This search covers 10 crystals that contain gallium. The aim is a volume per atom of 22.0 Å³, within 0.7 Å³, calculated with PET-OMAD-S in UPET, one crystal after another. The table below gives the mean atomic mass, known in advance, for each candidate.

\begin{tabular}{lrr}
\hline
candidate & structure & mean atomic mass (u) \\
\hline
Al3Ga2In3As8 & Pm & 73 \\
Ga4Br7 & R-3m & 76 \\
GaInTl2Se4 & P2/m & 114 \\
AlGaBP3 & P3m1 & 33 \\
Ga3AsN2 & Cmc2\_1 & 52 \\
GaF3 & R-3c & 32 \\
GaN & R3m & 42 \\
Y2GaSn2Bi & Amm2 & 116 \\
AlGa7As5P3 & Pm & 61 \\
AlGa2InSb4 & Cm & 96 \\
\hline
\end{tabular}

Earlier results for crystals that contain gallium show that those with a higher mean atomic mass mostly have a larger volume per atom. This guides the choice of candidates.

The calculation for AlGaBP3, our first pick, gives 17.2 Å³.

Too low. We pick Ga3AsN2 with a higher mean atomic mass of 52 u and obtain 14.3 Å³.

The result for Ga3AsN2 moves away from the target, against the rule of thumb. So the mean atomic mass is not all that counts, and we continue. We need a higher value and turn to Ga4Br7, with a higher mean atomic mass of 76 u. It returns 30.4 Å³.

We fit a straight line to the last two results and find a mean atomic mass of about 63 u. Among the rest, AlGa7As5P3 (61 u) is nearest. It gives 21.7 Å³.

Target reached: AlGa7As5P3 gives 21.7 Å³, after four runs.